The search for a given electronic permittivity among crystals that contain titanium

The aim is to identify which of 11 crystals that contain titanium has an electronic permittivity of 3.2, to within 0.1. The electronic permittivity is calculated with LDA in Quantum ESPRESSO, one candidate at a time.

Previous calculations have established the minimum direct gap of each candidate. The table below presents these values.

\begin{tabular}{lr}
\hline
candidate & minimum direct gap (eV) \\
\hline
TiPtGe (half-Heusler) & 1.82 \\
TiO2 (I4\_1/amd) & 2.43 \\
BaTiO3 (P4mm) & 2.10 \\
SrTiO3 (I4/mcm) & 2.05 \\
SrTiO3 (cubic perovskite) & 2.21 \\
BaSrTi2O6 (Fm-3m) & 1.82 \\
TiO2 (Fd-3m) & 3.36 \\
TiO2 (P4\_2/mnm) & 1.85 \\
HfTiO4 (I-4m2) & 2.54 \\
BaTiO3 (cubic perovskite) & 1.89 \\
Ba2TiSnO6 (Fm-3m) & 3.21 \\
\hline
\end{tabular}

Earlier results for crystals that contain titanium show that those with a larger minimum direct gap mostly have a lower electronic permittivity. This tendency guides the choice of candidates here. The search begins with TiO2 (I4_1/amd), for which the calculation gives 6.7. This value is too high, so a crystal with a larger minimum direct gap is considered next: Ba2TiSnO6, whose minimum direct gap is 3.21 eV. It gives 5.3. Since the result exceeds the target, the next candidate is chosen with a larger minimum direct gap. This is TiO2 (Fd-3m), with a minimum direct gap of 3.36 eV, and its calculation yields 3.2. This crystal is therefore the one that was sought, and the search ends after three runs.